Target: a minimum direct gap of 4.14 eV, within 0.20 eV. Candidates: 15 crystals of three elements. Method: r2SCAN+rVV10 in VASP 6.6.1, one candidate per run. All geometries had been optimized with PBEsol before this work.

The mean atomic mass is known for every candidate. It is listed below.

| candidate | mean atomic mass (u) |
|---|---|
| TaSbO5 (Cmcm) | 54.7 |
| Li2GeS3 (Cc) | 30.4 |
| ScAl3N4 (Cm) | 22.7 |
| Ca2ZnN2 (I4/mmm) | 34.7 |
| Cd2PbS3 (Cc) | 88.0 |
| AlGa4As5 (I-4) | 68.0 |
| GaInN2 (P3m1) | 53.1 |
| Al5GaSb6 (Pm) | 77.9 |
| RbInH4 (I-4m2) | 34.1 |
| ScBiO3 (Cc) | 60.4 |
| YTaO4 (I4_1/a) | 55.6 |
| K2BrCl (P4/mmm) | 48.4 |
| Cd4HgS5 (R3m) | 81.1 |
| ZrTiO4 (P-4m2) | 33.8 |
| Si3SnO8 (C2) | 27.6 |

This trend holds for crystals of three elements in earlier results: a higher mean atomic mass mostly means a smaller minimum direct gap. It guides the next choice. We start with Cd2PbS3. It gives 2.31 eV. Below the target, the search moves to a lower mean atomic mass and takes ScBiO3 (60.4 u). This gives 3.16 eV. The last two results suggest, by a linear estimate, a mean atomic mass of about 28.6 u. Si3SnO8 is closest among those left, at 27.6 u. It yields 4.14 eV. The result is close enough to 4.14 eV, so this is the crystal looked for.